# Identification of a crystal with a prescribed formation energy among crystals of four elements

To identify which of 15 crystals of four elements reaches a formation energy of -1.20 eV/atom within 0.08 eV/atom, the formation energy is calculated candidate by candidate with PBE as implemented in SIESTA 5.4.2. The following table lists the candidates together with their mean nearest-neighbour distance, taken from earlier calculations.

| candidate | structure | mean nearest-neighbour distance (Å) |
|---|---|---|
| ZnSi2SnO7 | C2 | 1.724 |
| Ti4P2IBr | P-6m2 | 2.585 |
| ZrTaPb2O6 | P4/mmm | 2.215 |
| LiNbSO | Pmm2 | 2.090 |
| ScAlInN3 | Cm | 1.991 |
| NaLiSc2Se4 | P4/mmm | 2.696 |
| AlCdAuS4 | R3m | 2.474 |
| AlGa3As2P2 | Cm | 2.420 |
| Al5Ni2Pt2Ir | Cm | 2.515 |
| KYZn6P5 | I4mm | 2.578 |
| Ca2TaSbO6 | P4/mmm | 2.201 |
| Ir2WMoO8 | Pmmm | 1.984 |
| Cs2SnPbI6 | P4/mmm | 3.421 |
| Sc2AlInN4 | R-3m | 2.215 |
| CaFeCoBi2 | I-4m2 | 2.842 |

Earlier results for crystals of four elements show that those with a larger mean nearest-neighbour distance mostly have a higher formation energy. This trend was used to guide the choice of candidates. A value of -0.38 eV/atom is found for the first candidate, AlCdAuS4. This result is too high, so a crystal with a smaller mean nearest-neighbour distance is taken next: ScAlInN3, with a mean nearest-neighbour distance of 1.991 Å. It gives -1.15 eV/atom. This crystal is therefore the one that was sought, and the search was concluded after two runs.